Finding the right band gap among crystals of space group I4/mcm

We look for a crystal with a band gap of 1.19 eV, within 0.20 eV, among 11 crystals of space group I4/mcm, calculating one candidate after another with PBE in GPAW. Before any of these values were calculated, the structures were relaxed using PBEsol. What we do know beforehand is the mean atomic mass of every candidate, as follows.

```
candidate  mean atomic mass (u)
AuPb2                       204
NaAlTe2                      76
SrTiO3                       37
PdPb2                       174
Cs3ZnCl5                     71
K3ZnCl5                      40
Rb3ZnCl5                     55
PtPb2                       203
Na3ZnCl5                     35
InSe                         97
MnSn2                        97
```

For crystals of space group I4/mcm, past results indicate that the mean atomic mass and the band gap tend to move in opposite directions. A higher mean atomic mass therefore points to a smaller band gap, which informs the next choice.

1. The first candidate is PdPb2, with a band gap of 0.00 eV.
2. To bring the value up, the next choice has a lower mean atomic mass: InSe, at 97 u, giving 0.00 eV.
3. That is too low, so the next candidate should have a lower mean atomic mass: Cs3ZnCl5, with 71 u. It gives 4.52 eV.
4. To bring the value down, the next choice has a higher mean atomic mass: NaAlTe2, at 76 u, giving 1.25 eV.

With 1.25 eV, NaAlTe2 hits the target of 1.19 eV, after four runs in total.